This section describes a search among 8 films that contain oxygen for an ionisation energy of 6.23 eV, allowing 0.05 eV. Candidates are calculated one at a time with SCAN+rVV10 in VASP. The crystal structures used here had been relaxed beforehand with HSE06.

Earlier calculations provide the band gap of every candidate. These values are collected in the following table.

```
candidate	crystal structure	film	band gap (eV)
CaSnO3(11-20)	R-3	11.0 Å	2.8
Sr2ScBiO6(11-20)	R-3	11.6 Å	1.8
GeO2(101)	P4_12_12	4.1 Å	4.1
TaGaO4(001)	P2/c	12.4 Å	3.4
ZnGeO3(001)	Pnma	10.0 Å	1.9
Ca2PtO4(100)	Pbam	5.7 Å	0.4
LaBiO4(001)	C2/c	10.3 Å	1.2
Bi2SeO6(110)	Ccce	8.0 Å	3.0
```

Earlier results for films that contain oxygen show that those with a larger band gap mostly have a higher ionisation energy. We use this to guide the choice among the candidates.

The search opens with ZnGeO3(001), which gives 7.35 eV. The result lies above the target, and we therefore turn to a crystal with a smaller band gap: LaBiO4(001), whose band gap is 1.2 eV. It gives 5.99 eV. Since the value is too low, we choose Sr2ScBiO6(11-20), which has a larger band gap of 1.8 eV. The calculation yields 6.23 eV. With this value inside the tolerance, the search is complete after three runs, and this crystal is the one sought.